For InCo3BiS2 (R-3m), the biaxial strain in the (0001) plane that brings the in-plane stress to 5.856 GPa within 0.700 GPa was sought through calculations with PBEsol in VASP 6.6.1. Calculations can be performed only at the following settings: -3, -1.5, +1.5 and +3 %.

At -3 %, the first calculation yielded -7.842 GPa.

Because more stretching needs more tensile stress, a value that is too low indicates on which side the next setting should lie. Accordingly, -1.5 % was tried, with a result of -3.630 GPa.

A linear estimate from the last two runs places the target near +1.9 %. The run was made at +1.5 %, the closest setting available, and gave 3.093 GPa.

According to a straight line through the two latest results, the target lies at about +2.7 %. At +3 %, the nearest possible setting, 5.700 GPa was obtained.

This result is within the tolerance, so the search was concluded.